**Tuning MgSiN2 (Pna2_1) to a target band gap by way of the biaxial strain in the (010) plane**

Goal: find the biaxial strain in the (010) plane at which the band gap of MgSiN2 (Pna2_1) reaches 5.39 eV, within 0.02 eV. Calculations with HSE06+D4 in the unnamed plane-wave code answer this. Structures were relaxed beforehand with PBEsol. Runs are possible only at -1, 0, +1 and +2 %.

Starting at 0 %: 5.50 eV. That is too high, and one run does not show which way to go, so a second run is made at +1 %. It gives 5.39 eV. Close enough to 5.39 eV, and the search stops here.